## Search among crystals that contain indium for a target elastic constant C33

Which of 10 crystals that contain indium has an elastic constant C33 of 79 GPa, within 6 GPa? Candidates are run in turn with PET-OMat-S in UPET.

Starting point: mean nearest-neighbour distance per candidate, from earlier calculations.

```json
[
  {"candidate": "InNi3", "structure": "I4/mmm", "mean nearest-neighbour distance (Å)": 2.6118},
  {"candidate": "Ga2InBi2P", "structure": "I-4m2", "mean nearest-neighbour distance (Å)": 2.6649},
  {"candidate": "Al2Ga3InN6", "structure": "R3", "mean nearest-neighbour distance (Å)": 1.9441},
  {"candidate": "In5As3P2", "structure": "R3m", "mean nearest-neighbour distance (Å)": 2.6244},
  {"candidate": "Cr2InBiO6", "structure": "R3", "mean nearest-neighbour distance (Å)": 2.0838},
  {"candidate": "LiCe2ZnIn2", "structure": "P-6m2", "mean nearest-neighbour distance (Å)": 2.8864},
  {"candidate": "BaIn2Si2", "structure": "P4mm", "mean nearest-neighbour distance (Å)": 2.8928},
  {"candidate": "In2SbP", "structure": "P-4m2", "mean nearest-neighbour distance (Å)": 2.6845},
  {"candidate": "Al4In", "structure": "I4/mmm", "mean nearest-neighbour distance (Å)": 2.8758},
  {"candidate": "InCuSn2", "structure": "P-6m2", "mean nearest-neighbour distance (Å)": 2.7688}
]
```

In earlier results for crystals that contain indium, mean nearest-neighbour distances and elastic constants C33 mostly moved in opposite directions: a larger mean nearest-neighbour distance, a lower elastic constant C33. This trend guides the selection here.

First candidate: Al2Ga3InN6. Calculated elastic constant C33: 322 GPa.

This is too high, so a crystal with a larger mean nearest-neighbour distance is next: LiCe2ZnIn2, with 2.8864 Å. It gives 78 GPa.

The search ends here with this crystal. Total: two runs.